The aim of this search is to identify, among 11 crystals that contain calcium, one whose band gap equals 3.239 eV to within 0.100 eV. Each candidate was calculated individually with GPAW at the TASK level. All calculations used structures that had been relaxed beforehand with HSE06. Known values of mean atomic mass for the candidates are collected in the table below.

```
candidate                  mean atomic mass (u)
CaTiO3 (I4/mcm)                            27.2
SrCaO2 (R-3m)                              39.9
CaSiO3 (cubic perovskite)                  23.2
CaCu2GeSe2S2 (C2)                          57.7
CaPbP2 (I-42d)                             77.3
Sr3CaO4 (Pm-3m)                            45.9
Ca5TeSe4 (I4/m)                            64.4
CaMnF6 (Fm-3m)                             26.1
CaSnO3 (cubic perovskite)                  41.4
CaMgPb2P4 (I-4)                            75.3
CaS (P6_3/mmc)                             36.1
```

The choice of the next candidate draws on earlier results for crystals that contain calcium, in which a higher mean atomic mass was mostly accompanied by a smaller band gap.

We began with CaSnO3, obtaining a band gap of 3.541 eV. The value lies above the target. The next candidate, Sr3CaO4, has a higher mean atomic mass of 45.9 u and yields 4.953 eV. The result for Sr3CaO4 moved away from the target, contrary to the rule of thumb, so the mean atomic mass is evidently not the only factor. As the result exceeds the target, we turned to Ca5TeSe4, whose mean atomic mass is higher (64.4 u). The calculated value is 3.260 eV. This crystal meets the requirement, and no further candidates were examined.